Here are 11 crystals of space group R-3m that contain oxygen. We want one whose elastic constant C11 comes to 42.1 GPa, within 8.0 GPa. Candidates are calculated one after another with PBE in the unnamed plane-wave code.

Previous work has computed the formation energy for each candidate. The table collects these values.

| candidate | formation energy (eV/atom) |
|---|---|
| CsS2O6 | -0.5817 |
| InAg3O2 | -0.2039 |
| RbKCu2O3 | -0.7606 |
| RbKSn2O3 | -1.4183 |
| LiAg3O2 | -0.5290 |
| CsTe2O6 | -1.1437 |
| MgZn3O4 | -1.6235 |
| KBiO2 | -1.2748 |
| Mg4ZnO5 | -2.4015 |
| Li2Mn3CdO8 | -1.7364 |
| LiInAg6O4 | -0.3408 |

In earlier results for crystals of space group R-3m that contain oxygen, those with a higher formation energy mostly had a lower elastic constant C11. This rule shapes which candidate comes next. First up is RbKCu2O3, with a result of 76.7 GPa. The result is too high. The next pick is CsS2O6, with a higher formation energy of -0.5817 eV/atom. It returns 238.4 GPa. The guide misleads here. The result for CsS2O6 moved away from the target, showing that the formation energy is not everything. We keep going. With the result above the target, we try InAg3O2, whose formation energy of -0.2039 eV/atom is higher. Its result is 45.6 GPa. This crystal matches 42.1 GPa closely enough. The search is over.